The aim is to identify, among 10 crystals with the hcp structure, one with a minimum optical phonon frequency of 177.8 cm⁻¹ within 4.0 cm⁻¹. The candidates are calculated one after the other with MACE-MPA-0 in MACE 0.3.16.

The bulk modulus of each candidate is known from earlier calculations and is listed in the table below.

\begin{tabular}{lr}
\hline
candidate & bulk modulus (GPa) \\
\hline
Os & 432 \\
Na & 8 \\
Au & 136 \\
Hf & 119 \\
Co & 201 \\
Al & 77 \\
Ru & 355 \\
Mg & 38 \\
Fe & 203 \\
Sc & 39 \\
\hline
\end{tabular}

Among crystals with the hcp structure, earlier results indicate that the minimum optical phonon frequency is mostly higher where the bulk modulus is higher. The candidates are selected with this in mind.

The search begins with Na, and its minimum optical phonon frequency is found to be 55.6 cm⁻¹.

This result is too low, so a crystal with a higher bulk modulus is taken next: Ru, with a bulk modulus of 355 GPa. It gives 180.3 cm⁻¹.

The target of 177.8 cm⁻¹ is met within the tolerance, and the search among the crystals ends here.